### Selecting a crystal with a target formation energy from crystals that contain lutetium

We searched 13 crystals that contain lutetium for a crystal whose formation energy equals -0.437 eV/atom to within 0.100 eV/atom, calculating one candidate at a time with PBE in GPAW 26.7.0. The table below gives the mean nearest-neighbour distance for each candidate, as obtained in previous calculations.

\begin{tabular}{lr}
\hline
candidate & mean nearest-neighbour distance (Å) \\
\hline
Lu2GaInO6 (P-3m1) & 2.162 \\
LuYSi2O7 (C2) & 1.758 \\
LuAu2 (I4/mmm) & 2.971 \\
Lu2Ru2SiGe (Pmn2\_1) & 2.619 \\
LuY (R-3m) & 3.511 \\
LaLuSn6 (P4/mmm) & 3.309 \\
LuSe (rock salt) & 2.820 \\
Lu3CuTe2S3 (P-62m) & 2.483 \\
La2LuInO6 (R3) & 2.241 \\
Lu2ScGa9 (P-3m1) & 2.938 \\
LuScAsP (I-4m2) & 2.720 \\
LuYO3 (I4/mcm) & 2.198 \\
LuGaO3 (P6\_3/mmc) & 2.126 \\
\hline
\end{tabular}

For crystals that contain lutetium, previous results indicated that a larger mean nearest-neighbour distance was mostly accompanied by a higher formation energy. This trend was used to choose the next candidate.

The first candidate was LuYSi2O7, for which the formation energy came out as -3.163 eV/atom. The result was too low, so a crystal with a larger mean nearest-neighbour distance was chosen next: LuAu2, with a mean nearest-neighbour distance of 2.971 Å. It gave -0.861 eV/atom. A straight line through the last two results placed the target at a mean nearest-neighbour distance of about 3.194 Å. Of the remaining candidates, LaLuSn6 came closest (3.309 Å) and gave -0.442 eV/atom. With this result, the crystal that was looked for had been found.